# Locating a wanted mean nearest-neighbour distance among crystals that contain niobium

Which of 12 crystals that contain niobium has a mean nearest-neighbour distance of 2.531 Å, within 0.020 Å? The mean nearest-neighbour distance is calculated with PBEsol in VASP, one candidate at a time. The candidates are listed below together with their known mean atomic masses.

| candidate | mean atomic mass (u) |
|---|---|
| HfNbMoN3 (Imm2) | 68.23 |
| NbRuP (half-Heusler) | 74.98 |
| TaNbSe8I (I422) | 93.87 |
| ZrNbPd2Si4 (Pm) | 63.66 |
| NbW2Mo2Si10 (Fmmm) | 62.22 |
| TaNbAl2 (Heusler) | 81.95 |
| Nb3CN2 (Immm) | 53.12 |
| NbGeSnC (Pmm2) | 74.06 |
| TiNb2Co8W (P3m1) | 74.08 |
| Ta3Nb2C5 (Cm) | 78.87 |
| Nb5TeSeS2 (Cm) | 81.69 |
| AgNbO3 (C2/m) | 49.75 |

Among crystals that contain niobium, a higher mean atomic mass has mostly gone with a larger mean nearest-neighbour distance in earlier results, and the search uses this as a guide.

Starting with TaNbAl2, the calculation gives 2.770 Å. The result is too high. Turning to a lower mean atomic mass, the next candidate is NbGeSnC (74.06 u), which gives 2.237 Å. The last two results, joined by a straight line, point to a mean atomic mass of about 78.41 u. Running Ta3Nb2C5 (78.87 u), the nearest remaining, gives 2.252 Å. With the value too low, a candidate with a higher mean atomic mass follows. Nb5TeSeS2, whose mean atomic mass is 81.69 u, gives 2.545 Å. The search ends here, as this crystal is the one that was looked for.